### Which of the films that contain aluminium reaches a target band gap

The target is a band gap of 1.986 eV, with a tolerance of 0.080 eV. We compute candidates from 12 films that contain aluminium one after the other, using PBE in VASP 6.6.1. The following table gives the mean nearest-neighbour distance of the candidates, as obtained in earlier calculations.

```
candidate,crystal structure,film,mean nearest-neighbour distance (Å)
Al2Ga2AsP3(010),Cm,9.8 Å,2.367
GaAlN2(11-20),P3m1,4.8 Å,1.852
Al3CoNiPt(110),P4mm,4.1 Å,2.487
Al2CuAg2(010),Immm,7.8 Å,2.648
Y2Al2SeO5(11-20),–,"11 Å, Se at the surface",2.007
AlGa2P2N(100),Imm2,3.6 Å,2.087
YAlNi(10-10),P-62m,18.1 Å,2.661
Al3GaPN3(11-20),P3m1,8.3 Å,1.929
AlCuPt(010),Ima2,13.1 Å,2.426
Ti2AlC(10-10),P6_3/mmc,13.3 Å,2.269
ScAl2InN4(11-20),R-3m,6.2 Å,1.956
Al2Si(10-10),CdI2 type,7.4 Å,2.683
```

Among films that contain aluminium, a larger mean nearest-neighbour distance has mostly gone together with a smaller band gap in earlier results, and the search makes use of this.

1. The first candidate is YAlNi(10-10), and its band gap comes out as 0.000 eV.
2. This is too low, so we take a crystal with a smaller mean nearest-neighbour distance next: Y2Al2SeO5(11-20), whose mean nearest-neighbour distance is 2.007 Å. It gives 2.750 eV.
3. A straight line through the last two results puts the target at a mean nearest-neighbour distance of about 2.189 Å. Among the remaining candidates Ti2AlC(10-10) comes nearest (2.269 Å), and it gives 0.000 eV.
4. From a linear estimate through the last two points, the target lies at a mean nearest-neighbour distance of about 2.080 Å. AlGa2P2N(100), at 2.087 Å, comes closest and returns 1.091 eV.

We end the search after four runs with no crystal found. Applied to the values obtained, the rule that guides the search requires a mean nearest-neighbour distance between 2.007 Å and 2.087 Å. All untried candidates lie outside this window. The closest value is Y2Al2SeO5(11-20)'s, 2.750 eV.